### Films that contain chlorine screened for a given electron affinity

The electron affinity was to come to 0.825 eV, within 0.100 eV, for one of 13 films that contain chlorine. The candidates were calculated singly with HSE06@PBE in GPAW. Relaxation of the structures had been done with r2SCAN, ahead of the calculations listed here.

For each candidate the band gap was known from earlier calculations, as listed in the following table.

| candidate | crystal structure | film | band gap (eV) |
|---|---|---|---|
| Si2Ge2Cl(0001) | – | 13 Å, H-capped, Cl at the surface | 1.1 |
| Rb2TeCl6(111) | Fm-3m | 18.3 Å | 3.4 |
| SrCl2(110) | fluorite | 12.2 Å | 5.8 |
| LiCl(110) | rock salt | 10.7 Å | 6.4 |
| CaClF(11-20) | P6_3/mmc | 9.8 Å | 6.4 |
| Cs3BrCl2(11-20) | P-3m1 | 9.9 Å | 5.0 |
| NaAgCl2(001) | – | 11 Å, Na at the surface | 3.2 |
| BaCSNCl(010) | P2_1/m | 9.3 Å | 5.3 |
| CsClO3(11-20) | R3m | 9.5 Å | 6.6 |
| YClO(100) | P4/nmm | 5.8 Å | 5.4 |
| CsICl2(10-10) | R-3m | 7.2 Å | 3.3 |
| KClO3(11-20) | R3m | 17.1 Å | 6.6 |
| RbCl(001) | rock salt | 13.4 Å | 6.0 |

For films that contain chlorine, a larger band gap had mostly gone with a smaller electron affinity in earlier results, and this was used to decide which candidate to try.

1. First, Cs3BrCl2(11-20) was calculated: 1.121 eV.
2. The result was too high. Next came YClO(100), with a larger band gap of 5.4 eV, which gave 1.764 eV.
3. With YClO(100), the result moved away from the target despite its band gap. The rule of thumb did not hold here, and the search went on. Being too high, the result pointed to a larger band gap. CsClO3(11-20) (6.6 eV) was calculated next and gave 0.783 eV.

Its result matched 0.825 eV within the tolerance, which made it the crystal looked for.